The task is to find the pressure at which RbNaPb2Cl6 (P4/mmm) has an effective electron mass of 0.562 mₑ, within 0.010 mₑ. I use LDA calculations in GPAW for it. Keep in mind that the setup allows 0, 1.5, 3 and 6 GPa and nothing else.

Starting at 0 GPa, I get a value of 0.604 mₑ. The first run was made at an extreme of the available settings, and the value obtained was too high. Only the settings on one side therefore remain, and 1.5 GPa is taken next. It gives 0.555 mₑ. This meets the target 0.562 mₑ within the tolerance, so no further runs are needed. Interpolating between the runs, exactly 0.562 mₑ would come at about 1.29 GPa.